Searching crystals of space group P3m1 for a target formation energy

To find a crystal with a formation energy of −0.75 eV/atom within 0.03 eV/atom among 11 crystals of space group P3m1, candidates are calculated one after another with PBEsol+D3(BJ) in SIESTA 5.4.2.

For each candidate, the volume per atom is known from earlier calculations and appears in the following table.

```
candidate   volume per atom (Å³)
Zn2HgTe2Se                 27.70
ZnHgAsI                    27.91
AlIn5P6                    24.28
AlIn2Sb3                   32.13
Al2PN                      14.77
Mg2ZnCdO4                  12.76
Cd2HgS3                    24.49
HgCdTe2                    33.50
Zn3Cd3Te5S                 28.92
AlIn2P3                    23.44
BiSbSe2                    26.97
```

Earlier results show a trend among crystals of space group P3m1: the volume per atom and the formation energy mostly rise together, so a larger volume per atom points to a higher formation energy. The candidates are chosen accordingly.

The first candidate is BiSbSe2, with a formation energy of −0.31 eV/atom.

The value is too high, which points to a smaller volume per atom. The next candidate, AlIn2P3 at 23.44 Å³, gives −0.24 eV/atom.

The step to AlIn2P3 led away from the target, against the rule of thumb, so the volume per atom cannot be the whole story. The search carries on. Since the result exceeds the target, the next choice is Al2PN, whose volume per atom of 14.77 Å³ is smaller. It yields −0.77 eV/atom.

This crystal meets the target of −0.75 eV/atom, so the search ends after three runs.